Using PBEsol in Quantum ESPRESSO, calculate the ionisation energy of 10 films that contain tellurium one by one until one comes to 5.99 eV within 0.03 eV.

From previous calculations, the band gap of each candidate is as follows.

| candidate | crystal structure | film | band gap (eV) |
|---|---|---|---|
| In2TeC(11-20) | R3m | 3.9 Å | 1.1 |
| Cd5Te4S(11-20) | R3m | 6.8 Å | 1.5 |
| Zn5TeSeS3(010) | Imm2 | 3.9 Å | 1.8 |
| Mg3Te2S(11-20) | P3m1 | 8.7 Å | 2.4 |
| Zn2CdHg3Te6(010) | Cm | 13.4 Å | 0.9 |
| Zn4CdTe2Se3(11-20) | R3m | 8.3 Å | 1.6 |
| MgCdTe2(11-20) | P3m1 | 4.6 Å | 2.6 |
| Cd5TeSeS3(11-20) | R3m | 4.2 Å | 2.0 |
| Y2TeO6(10-11) | R-3 | 14.7 Å | 2.9 |
| Pb4TeSe3(100) | C2/m | 7.1 Å | 0.2 |

Past results for films that contain tellurium: where the band gap is larger, the ionisation energy is mostly higher too. Choosing candidates on that basis. First candidate: MgCdTe2(11-20), ionisation energy 5.81 eV. Result below target. Next candidate Y2TeO6(10-11), whose band gap of 2.9 eV is larger. It gives 6.00 eV. Match found: this is the crystal that was looked for. Search closed.